We want to find, among 9 films that contain tin, one with an ionisation energy of 5.4 eV give or take 0.1 eV. Each candidate is calculated in turn using VASP with revTPSS. The geometries going into these calculations come from a prior relaxation with PBEsol. Earlier calculations give the band gap of all candidates, collected in the following table.

```
candidate          crystal structure                     film  band gap (eV)
Mg2SiSnO6(100)                     –  10 Å, Sn at the surface           2.51
TiSnS4(110)                     Imma                   10.0 Å           0.96
GeSnO4(100)                     Cmmm                   12.9 Å           0.97
GeSn2Te2Se(11-20)               P3m1                    8.5 Å           0.61
ZnSn2O5(001)                    Cmcm                   10.3 Å           1.00
Mg2SnO4(010)                    Pbam                   14.7 Å           3.17
SnPbSe2(11-20)                  R-3m                    8.5 Å           0.86
Hf3Sn2O10(100)                     –   9 Å, Sn at the surface           0.63
SnO2(001)                     rutile                    8.0 Å           0.72
```

Among films that contain tin, a larger band gap has mostly gone with a higher ionisation energy in earlier results, and the search uses this to choose candidates. For GeSn2Te2Se(11-20), the first candidate, we get 4.6 eV. Below target. Going to a larger band gap, we calculate ZnSn2O5(001) (1.00 eV) and get 6.6 eV. The last two results, joined by a straight line, point to a band gap near 0.77 eV. Running SnO2(001), whose band gap of 0.72 eV is the nearest among those left, gives 6.4 eV. We need to come down, so we try Hf3Sn2O10(100), whose band gap of 0.63 eV is smaller. The calculation gives 5.5 eV. That matches 5.4 eV within the tolerance, so this crystal is the one, found after four runs.